A crystal with a density of 5.53 g/cm³, within 0.20 g/cm³, is sought among 11 crystals of space group R3m. One candidate at a time is calculated with PBE in VASP. For all candidates, the mean atomic mass is known in advance, as listed below.

\begin{tabular}{lr}
\hline
candidate & mean atomic mass (u) \\
\hline
Al4GaN5 & 24.77 \\
MgZn4SeS4 & 49.30 \\
CoNiSi2Bi2 & 98.63 \\
Si4GeC5 & 24.50 \\
Mg3PbTe2Se2 & 86.66 \\
ZnSnAs2 & 83.48 \\
YbTlSeS & 122.12 \\
Si6PbC & 48.47 \\
PbCO3 & 53.44 \\
InBAsN & 53.64 \\
CdPtAs2 & 114.33 \\
\hline
\end{tabular}

The choice of candidates is guided by earlier results for crystals of space group R3m. In these, the density is mostly higher when the mean atomic mass is higher.

Starting with Si6PbC, the result is 4.13 g/cm³. This result is too low, so the next candidate should have a higher mean atomic mass. It is ZnSnAs2, with a mean atomic mass of 83.48 u, and gives 5.27 g/cm³. A straight line through the last two results puts the target at a mean atomic mass of about 91.46 u. Of the remaining candidates, Mg3PbTe2Se2 comes nearest, with 86.66 u. It gives 5.56 g/cm³. This crystal is the one that was sought. Its value matches the target of 5.53 g/cm³ within the tolerance.